Searching over the strain along [0001] under uniaxial stress for a wanted minimum direct gap in GaInCu2O4 (P-3m1)

The question is at what strain along [0001] under uniaxial stress the minimum direct gap of GaInCu2O4 (P-3m1) equals 1.16 eV, give or take 0.01 eV. Each run is a PBE calculation in CP2K. Before the calculations, each structure was relaxed with PBEsol. Keep in mind that runs are restricted to -2, -1, 0, +1 and +2 %.

A first run at 0 % comes out at 1.10 eV. That falls short of the target. A second run at +2 % should show the direction, and it gives 0.98 eV. The linear estimate from the last two runs is about -1.0 %. The closest available setting is -1 %, and it gives 1.16 eV. That matches 1.16 eV within the tolerance, so no more runs are needed.